# Search over share of As replaced by P for a chosen density of Hg2GeSnAs4 (I-4)

For Hg2GeSnAs4 (I-4), the share of As replaced by P that gives a density of 6.74 g/cm³, within 0.03 g/cm³, is sought with r2SCAN calculations in VASP. Available settings for runs: 0, 25, 50, 75 and 100 %, and none in between.

At 100 %, the result is 6.22 g/cm³. The first run sat at the edge of the settings and fell short. Only one side is left to try. 75 % comes next and yields 6.41 g/cm³.

A linear estimate from the last two runs puts the target near 32 %. The closest setting, 25 %, yields 6.73 g/cm³. That meets the target of 6.74 g/cm³ within tolerance. The search stops here, after three runs.